Among 10 crystals that contain indium, one with a bulk modulus of 48 GPa, within 7 GPa, is wanted. Calculations with LDA in Quantum ESPRESSO treat one candidate at a time. The table below lists the formation energy of each candidate, as known from earlier calculations.

| candidate | structure | formation energy (eV/atom) |
|---|---|---|
| GaInSb2 | P-4m2 | -0.0893 |
| InSb | zinc blende | -0.0846 |
| TiInAg2 | Heusler | -0.0790 |
| ScAlIn2N4 | Cmmm | -0.8526 |
| GaInCdTe4 | I-4 | -0.3101 |
| InP | wurtzite | -0.2087 |
| GaInAs2 | P-4m2 | -0.2393 |
| Sc2AlInN4 | P2/m | -1.4571 |
| Y3InN4 | R-3m | -1.5841 |
| YScInN3 | P3m1 | -1.4461 |

Among crystals that contain indium, a higher formation energy has in earlier results mostly gone together with a lower bulk modulus. The search draws on this tendency. Starting with GaInAs2, we obtain 66 GPa. The value lies above the target. A higher formation energy is called for, and GaInSb2, at -0.0893 eV/atom, gives 50 GPa. This meets the target of 48 GPa within the tolerance. The crystal sought has been found after two runs.